## Finding a wanted density among crystals of space group I4/mmm

One candidate at a time, WC runs in SIESTA look for a crystal among 9 crystals of space group I4/mmm with a density of 6.055 g/cm³, within 0.200 g/cm³. Already known for all candidates is the mean atomic mass:

\begin{tabular}{lr}
\hline
candidate & mean atomic mass (u) \\
\hline
Ge3Te2Se & 92.01 \\
Hf2N2O & 80.20 \\
V2O5 & 25.98 \\
La2AuO4 & 76.97 \\
Bi2SO2 & 96.40 \\
AgPt3 & 173.28 \\
La2PdO4 & 64.03 \\
Ba2ScGaO4F2 & 49.13 \\
YSc2N3 & 36.81 \\
\hline
\end{tabular}

Since a higher mean atomic mass has mostly meant a higher density for crystals of space group I4/mmm in earlier results, the next candidate is picked by its mean atomic mass. The first candidate, Bi2SO2, gives 8.962 g/cm³. The result is too high. Next comes La2PdO4, whose mean atomic mass is lower (64.03 u). It gives 7.309 g/cm³. The linear estimate from the last two results is a mean atomic mass of about 39.47 u. The closest remaining candidate is YSc2N3, at 36.81 u: 4.937 g/cm³. A straight line through the two latest results reaches the target at a mean atomic mass of about 49.64 u. Next is Ba2ScGaO4F2, the closest left at 49.13 u, giving 6.019 g/cm³. With this result the search has found its crystal, after four runs.